Among 8 crystals of space group R3m that contain oxygen, which one has an elastic constant C44 of 25.5 GPa, within 1.0 GPa? MACE-MPA-0+D3(BJ) calculations in MACE 0.3.16 are run for one candidate at a time. Earlier calculations give the volume per atom of each candidate:

```
candidate,volume per atom (Å³)
AlInCdO4,12.43
MgZn2CdO4,13.10
Mg2ZnCdO4,10.45
Zn3CdO4,13.15
ScZnAlO4,11.38
Zn2Ga2CdO6,12.03
InAgPt3O8,12.89
AlAgPt3O8,11.83
```

For crystals of space group R3m that contain oxygen, earlier results indicate that the elastic constant C44 is mostly lower where the volume per atom is larger. The search uses this to decide which candidate to try.

MgZn2CdO4 is calculated first. It gives 23.7 GPa. Below the target. A smaller volume per atom is needed, so InAgPt3O8 comes next, with 12.89 Å³. Its result is 17.1 GPa. InAgPt3O8 goes against the rule of thumb. Its result is further from the target. The volume per atom alone does not decide. The search continues. To raise the result, the search moves to a smaller volume per atom, choosing AlInCdO4 (12.43 Å³). Its result is 24.2 GPa. A straight line through the last two points meets the target near a volume per atom of 12.35 Å³. Among those left, Zn2Ga2CdO6 is nearest with 12.03 Å³. Its result is 25.6 GPa. This is the crystal searched for. The search ends.